Finding the strain along a shortest lattice vector under uniaxial stress that gives ZrSe2 (single layer) the wanted ionisation energy

Task: find the strain along a shortest lattice vector under uniaxial stress at which the ionisation energy of ZrSe2 (single layer) reaches 5.527 eV, within 0.002 eV. We answer this with PBEsol calculations in Quantum ESPRESSO. Pick the setting from this list: -2.4, -1.2, 0, +1.2 and +2.4 %. Other values cannot be run.

At +1.2 %, the first run gives 5.532 eV. The value is too high. We do not yet know the direction. A second run at -1.2 % gives 5.433 eV. Between -1.2 % and +1.2 % the target must be crossed. So the next run is at 0 %. This gives 5.527 eV. That meets the target of 5.527 eV. No more runs are needed.